Which of 14 crystals that contain oxygen reaches a minimum direct gap of 1.518 eV, to within 0.100 eV? Candidates are calculated in turn with PBE in SIESTA 5.4.2.

Earlier calculations provide the formation energy of all candidates, as summarized below.

| candidate | structure | formation energy (eV/atom) |
|---|---|---|
| ZrGe2SnO6 | P4/mmm | -1.514 |
| CaZr2PbO6 | P4mm | -2.915 |
| ScTaO4 | Pnc2 | -3.254 |
| MgCd2MoO6 | I4/m | -1.752 |
| ZrHf2TiO8 | Pmm2 | -3.349 |
| ZrHf2SiO8 | Cmm2 | -3.166 |
| KLaSn2O6 | I-42m | -2.145 |
| Mg3Cd2O5 | I4/mmm | -2.001 |
| Sr3Zr2HfO9 | P4/mmm | -3.376 |
| Zn2CdO3 | C2 | -1.341 |
| Mg4SiGeO8 | P3m1 | -2.577 |
| Ca2ZrTiO6 | P4/mmm | -3.190 |
| K6BiSbO8 | P2 | -1.503 |
| MgZnIn4O8 | F-43m | -1.702 |

The choice is guided by earlier results for crystals that contain oxygen: in these, a higher formation energy mostly comes with a smaller minimum direct gap. First, K6BiSbO8 is calculated, giving a minimum direct gap of 0.868 eV. With the result below the target, the search moves to a lower formation energy and takes Mg3Cd2O5 (-2.001 eV/atom), which gives 1.851 eV. A straight line through the last two results puts the target at a formation energy of about -1.832 eV/atom. Of the remaining candidates, MgCd2MoO6 comes nearest with -1.752 eV/atom and gives 1.818 eV. A value that is too high calls for a higher formation energy, so ZrGe2SnO6, whose formation energy is -1.514 eV/atom, is calculated next, giving 1.502 eV. This is the crystal that matches 1.518 eV, found after four runs.